**Among crystals of space group I-4, one crystal with the wanted isotopically pure lattice thermal conductivity at 300 K**

Among 11 crystals of space group I-4, a crystal is sought whose isotopically pure lattice thermal conductivity at 300 K is 12.0 W/(m K), within 1.0 W/(m K). Each candidate is calculated in turn with r2SCAN, using the unnamed plane-wave code. The table below gives the known mean atomic mass of every candidate.

| candidate | mean atomic mass (u) |
|---|---|
| GaCuHg2Se4 | 106 |
| Zn2SiGeP4 | 44 |
| GaCuHg2S4 | 83 |
| ZnCu2GeS4 | 49 |
| Al4GaN5 | 25 |
| Zn2GeSnAs4 | 78 |
| ZnAg2GeTe4 | 108 |
| ZnAu2GeTe4 | 130 |
| TiSnS4 | 49 |
| ZrHfGe2O8 | 45 |
| In2CuAgTe4 | 114 |

Previous calculations on crystals of space group I-4 show a tendency for the isotopically pure lattice thermal conductivity at 300 K to be lower when the mean atomic mass is higher, and this informs the selection.

The calculation for TiSnS4, the first candidate, gives an isotopically pure lattice thermal conductivity at 300 K of 1.9 W/(m K). The result falls short of the target, so the search turns to a lower mean atomic mass. With Zn2SiGeP4, whose mean atomic mass is 44 u, the value is 31.7 W/(m K). The result exceeds the target, so the search turns to a higher mean atomic mass. With ZrHfGe2O8, whose mean atomic mass is 45 u, the value is 11.4 W/(m K). This matches the target of 12.0 W/(m K) within the tolerance, so the search is complete.